For W3MoSe8 (single layer), we search for the biaxial strain in its plane that gives a mean nearest-neighbour distance of 2.5429 Å, within 0.0020 Å, using Stillinger-Weber as implemented in LAMMPS. We compute this quantity only at 0, +1, +2 and +3 %.

A first calculation at +1 % gives 2.5283 Å. With the current value too low, we turn to +2 %, because stretching a crystal usually moves its atoms apart. This run yields 2.5420 Å. With this value inside the tolerance around the target of 2.5429 Å, the search concludes.